We require a crystal, from 9 films that contain indium, whose ionisation energy is 5.52 eV (tolerance 0.08 eV). Each candidate is calculated in turn with SIESTA at the LDA level. Structural relaxation was carried out separately, with PBE, prior to these calculations.

The table below lists the band gap of every candidate, as obtained in earlier calculations.

| candidate | crystal structure | film | band gap (eV) |
|---|---|---|---|
| AlGaInP3(11-20) | P3m1 | 6.0 Å | 0.6 |
| Sc2InN3(001) | Immm | 9.7 Å | 0.8 |
| InAuTe2(11-20) | P3m1 | 4.6 Å | 1.5 |
| ScInO3(11-20) | R3c | 8.2 Å | 1.9 |
| Y2ScInN4(100) | I4/mmm | 9.5 Å | 0.3 |
| Na2InCuP2(001) | – | 7 Å, Na at the surface | 0.2 |
| InAlN2(11-20) | P3m1 | 10.0 Å | 1.0 |
| InAlSb2(11-20) | R3m | 9.1 Å | 0.9 |
| AlGa2In2As5(11-20) | R3m | 6.3 Å | 0.5 |

For films that contain indium, previous results indicate that the ionisation energy is mostly higher where the band gap is larger. The choice of the next candidate follows this trend. Y2ScInN4(100) was calculated first and gives 3.55 eV. Next comes InAlSb2(11-20), chosen for its larger band gap of 0.9 eV because the last result was too low, and it yields 4.84 eV. The straight line through the two latest results meets the target at a band gap of about 1.2 eV. Among the remaining crystals InAlN2(11-20), with 1.0 eV, is closest, and its result is 5.51 eV. The result lies within tolerance of the target of 5.52 eV, so the search closes with this crystal.